Which strain along [100] under uniaxial stress brings the effective hole mass of Sc2AsPO8 (I-4m2) to 3.178 mₑ? We accept results within 0.004 mₑ. Each run is done with VASP at the PBE level. Runs can be done at 0, +1, +2 and +3 % and nowhere else. Any answer has to come from one of these settings.

We start at 0 %. The result is 3.388 mₑ. The opening run used one end of the settings. Its value is above what we want. Only the settings on one side can help now. With +2 %, the result is 3.176 mₑ. This value is close enough to the target of 3.178 mₑ. The search took two runs. An interpolation between runs places the exact value of 3.178 mₑ at about +1.98 %.